Our goal is to find, among 14 crystals that contain zinc, a crystal with an elastic constant C13 of 32.63 GPa, to within 1.00 GPa. The elastic constant C13 is calculated with Stillinger-Weber in LAMMPS 22 Jul 2025, one candidate at a time.

Each candidate's mean nearest-neighbour distance is already known from earlier calculations, and the table collects them:

```
candidate           mean nearest-neighbour distance (Å)
Zn6Te5S (P-4m2)                                    2.58
ZnCdSe2 (P-4m2)                                    2.51
Zn3Cd2Te5 (R3m)                                    2.67
ZnCdSe2 (I-42d)                                    2.51
Zn5CdTe5Se (P3m1)                                  2.61
Zn3Hg3Se5S (P3m1)                                  2.50
ZnHg2Te3 (P3m1)                                    2.71
Zn8Se3S5 (P3m1)                                    2.37
Zn3TeS2 (I-4m2)                                    2.42
Zn3Cd2HgSe6 (P3m1)                                 2.51
Zn2Cd4SeS5 (P3m1)                                  2.44
ZnCd3TeSe3 (P3m1)                                  2.58
Zn5CdS6 (P3m1)                                     2.35
Zn2CdSe3 (P3m1)                                    2.48
```

Among crystals that contain zinc, earlier results show that a larger mean nearest-neighbour distance mostly comes with a lower elastic constant C13. This guides which candidate we try next. We start with Zn2CdSe3, and its elastic constant C13 comes out as 36.57 GPa. The result exceeds the target. The next choice, ZnCdSe2 (P-4m2), has a larger mean nearest-neighbour distance of 2.51 Å and gives 40.90 GPa. With ZnCdSe2 (P-4m2) we actually got further from the target, which the rule of thumb didn't predict. Clearly the mean nearest-neighbour distance doesn't decide everything. Since the value lies above the target, we choose ZnCd3TeSe3, a crystal with a larger mean nearest-neighbour distance (2.58 Å). It returns 32.62 GPa. So this crystal is the one we wanted, and we are done.